## Searching crystals that contain germanium for a chosen formation energy

Among 11 crystals that contain germanium, one was sought with a formation energy of −1.4564 eV/atom, within 0.0700 eV/atom. The PBE calculations, run in the unnamed plane-wave code, took one candidate at a time.

Previous calculations supplied the starting point, namely the volume per atom of each candidate, listed here.

| candidate | structure | volume per atom (Å³) |
|---|---|---|
| HfTiGe2O8 | Cm | 11.98 |
| ZnCdGe2O6 | R3 | 11.77 |
| Si6Ge2SnC3 | Cm | 16.86 |
| SiGe | P3m1 | 21.98 |
| Ga2Si3Ge | F222 | 17.28 |
| Mn2GeO4 | spinel | 11.48 |
| Ni3PtSi3Ge | Pm | 13.42 |
| CoPdSiGe | P2_1 | 13.88 |
| Ta2NbSi2Ge4 | C222 | 15.84 |
| Co2PdPtSi2Ge2 | Pm | 14.19 |
| Ge6SnSe7 | I4/mmm | 23.78 |

For crystals that contain germanium, earlier results suggested that a larger volume per atom usually meant a higher formation energy, so the search followed that lead.

The search began with Si6Ge2SnC3, which gave 0.3679 eV/atom. With the result too high, the next pick was Mn2GeO4, whose volume per atom was smaller at 11.48 Å³. It gave −1.4376 eV/atom. This crystal met the target, and the search ended there.